The question is which of 13 crystals of two elements has a band gap of 2.642 eV, within 0.200 eV. The band gap is calculated with PBEsol+D3(BJ) in SIESTA, one candidate at a time. The table below gives the known mean atomic mass of each candidate.

| candidate | structure | mean atomic mass (u) |
|---|---|---|
| CO2 | P4_12_12 | 14.67 |
| SiO2 | P6_222 | 20.03 |
| Mg2Si | antifluorite | 25.56 |
| HgS | zinc blende | 116.33 |
| CaSe | rock salt | 59.52 |
| InAs | Pa-3 | 94.87 |
| Mg2Ge | antifluorite | 40.41 |
| Al2O3 | R-3c | 20.39 |
| GaSe | P6_3/mmc | 74.35 |
| InSb | zinc blende | 118.29 |
| HgSe | zinc blende | 139.78 |
| K2S | antifluorite | 36.75 |
| AlSb | zinc blende | 74.37 |

Looking at earlier results for crystals of two elements, the ones with a higher mean atomic mass mostly show a smaller band gap, so the mean atomic mass serves as a guide in the choice. The calculation for CO2, the first candidate, gives 6.331 eV. That is too high, so the next candidate should have a higher mean atomic mass: AlSb, with 74.37 u. It gives 1.159 eV. A linear estimate from the last two results suggests a mean atomic mass of about 57.25 u. Among those left, CaSe is closest with 59.52 u. Its result is 1.976 eV. The linear estimate through the last two runs is a mean atomic mass near 47.41 u. The best match left is Mg2Ge, with 40.41 u, giving 0.240 eV. That goes against the rule of thumb: Mg2Ge is further from the target, so the mean atomic mass alone doesn't decide it. We are below the target, so I chose SiO2, which has a lower mean atomic mass (20.03 u). The calculation gives 5.638 eV. Fitting a straight line to the last two results gives a mean atomic mass of about 31.34 u. The remaining candidate closest to that is K2S (36.75 u), and it comes out at 2.574 eV. So this crystal is the one, found after six runs.